The aim is to find, among 8 crystals with the half-Heusler structure, one with a minimum direct gap of 1.759 eV (tolerance 0.040 eV). Candidates are calculated one by one using PBE in PySCF 2.15.1. Before these calculations, all geometries had been optimised using PBEsol.

Known values of mean atomic mass for all candidates:

| candidate | mean atomic mass (u) |
|---|---|
| TiNiSn | 75.1 |
| ScNiSb | 75.1 |
| ZrPtSi | 104.8 |
| CeSO | 62.7 |
| NbFeSb | 90.2 |
| ScPtSb | 120.6 |
| HfPtSi | 133.9 |
| ScPdSb | 91.0 |

Earlier work on crystals with the half-Heusler structure suggests that their mean atomic masses and minimum direct gaps mostly rise together, a higher mean atomic mass going with a larger minimum direct gap. That guided the selection here.

The first candidate is CeSO, with a minimum direct gap of 0.895 eV. As the result falls short of the target, the next candidate has a higher mean atomic mass. ZrPtSi (104.8 u) yields 1.930 eV. Taking the last two results as points on a straight line places the target at a mean atomic mass near 97.8 u. With 91.0 u, ScPdSb is the nearest remaining candidate. It gives 1.215 eV. The search ended without a match. On the results gathered and the rule that guided the search, the wanted crystal should have a mean atomic mass between 91.0 u and 104.8 u, but none of the untried candidates falls in that range. The closest result was that of ZrPtSi, at 1.930 eV.